Searching crystals that contain selenium for a target maximum zone-centre phonon frequency without LO shift

Among 15 crystals that contain selenium, we look for one with a maximum zone-centre phonon frequency without LO shift of 293.99 cm⁻¹ within 8.00 cm⁻¹, calculating the maximum zone-centre phonon frequency without LO shift with PBEsol in VASP for one candidate at a time. The following table shows the volume per atom of each candidate, taken from earlier calculations.

```
candidate    structure  volume per atom (Å³)
Sn3TeSeS            Cm                26.878
Zn3CdSeS3           Pm                21.326
BaNa3LuSe4       P-43m                32.567
Cd3PbSe4          Amm2                30.658
Zn2Cd3Se2S3         Cm                23.639
Ni2SeS           P-6m2                13.777
SnPb2Se3        I4/mmm                27.695
Pb5Te2SeS2        I4mm                29.786
Sc2TeSe2         I-4m2                28.023
ZnCd3SeS3          R3m                24.098
GaCuSe2       P6_3/mmc                22.425
GaCuTeSe            Cc                24.054
Mg2ZnCdSe4        P4mm                20.441
Li2AuAsSe4       P-42m                23.758
SnPbTeSe        P4/mmm                30.089
```

Earlier results for crystals that contain selenium show that those with a larger volume per atom mostly have a lower maximum zone-centre phonon frequency without LO shift. This guides the choice of candidates. The search starts at BaNa3LuSe4, whose maximum zone-centre phonon frequency without LO shift is 223.32 cm⁻¹. The result is too low. A smaller volume per atom points to Sc2TeSe2, with 28.023 Å³, and the calculation gives 291.92 cm⁻¹. This crystal meets the target of 293.99 cm⁻¹, and the search stops.